# Zr3HfO8 (Amm2): biaxial strain in the (001) plane required for a given volume per atom

We look for the biaxial strain in the (001) plane at which Zr3HfO8 (Amm2) has a volume per atom of 10.698 Å³, within 0.020 Å³. The runs use PBEsol in VASP. The calculations are restricted to the settings -3, -2, -1 and 0 %.

First run: -3 %, result 10.533 Å³. The last result is too low, and stretching a crystal usually gives it more volume. Accordingly, -2 % is tried next. It yields 10.690 Å³. The tolerance is met, so no further run is needed.